### Screening crystals of space group C222 for a desired effective electron mass

Calculations with PBEsol in VASP 6.6.1 are made for one candidate after another, to find which of 15 crystals of space group C222 has an effective electron mass of 0.22 mₑ within 0.02 mₑ. Values of minimum direct gap from prior calculations are available for all candidates:

| candidate | minimum direct gap (eV) |
|---|---|
| ZrTi3O8 | 2.2 |
| GeC2O6 | 4.3 |
| ZrHfTi2O8 | 2.2 |
| ZrSi2O6 | 5.3 |
| Y2Sc5InN8 | 0.4 |
| Sn2CO6 | 1.7 |
| Si2SnO6 | 3.3 |
| HfTi3O8 | 2.3 |
| ZrHf2SiO8 | 4.0 |
| Zr2HfGeS8 | 0.5 |
| Al2SbAs | 1.0 |
| ZnBe2H6 | 5.3 |
| HfSn3O8 | 2.5 |
| Hf2GeO6 | 4.6 |
| Zn3Te2S | 1.0 |

The choice is guided by earlier results for crystals of space group C222: in these, a larger minimum direct gap mostly accompanies a larger effective electron mass.

First, Si2SnO6 is calculated, giving 0.62 mₑ. As the value is above the target, Y2Sc5InN8 is tried next, having a smaller minimum direct gap (0.4 eV). It yields 0.23 mₑ. The crystal therefore meets the requirement, and the search stops after two runs.